Searching crystals of space group Cmmm for a chosen mean nearest-neighbour distance

The question is which of 10 crystals of space group Cmmm has a mean nearest-neighbour distance of 1.941 Å, within 0.040 Å. We calculate the mean nearest-neighbour distance with PBEsol in VASP, one candidate at a time.

The table gives the mean atomic mass for each candidate, which we have already.

```
candidate,mean atomic mass (u)
Fe5Co3Ni2,57.3
CaZnCu4,59.9
Cd3SnSe4,96.5
Ti2TaMo3,94.1
AgBi3,183.7
Hf3SnO8,65.2
TiRuO4,35.5
Na3SbTe4,87.6
ZrNiH2,38.0
AlIn3Ni2,81.5
```

Among crystals of space group Cmmm, a higher mean atomic mass has mostly gone with a larger mean nearest-neighbour distance in earlier results, so we can use the mean atomic mass as a guide.

First we calculate AgBi3. The result is 3.311 Å.

We're over the target, so the next candidate should have a lower mean atomic mass. Fe5Co3Ni2 has 57.3 u, and it comes out at 2.455 Å.

The result is above the target, so we pick a crystal with a lower mean atomic mass, namely TiRuO4 at 35.5 u, and get 1.954 Å.

This result falls within the tolerance, which makes this crystal the one being looked for.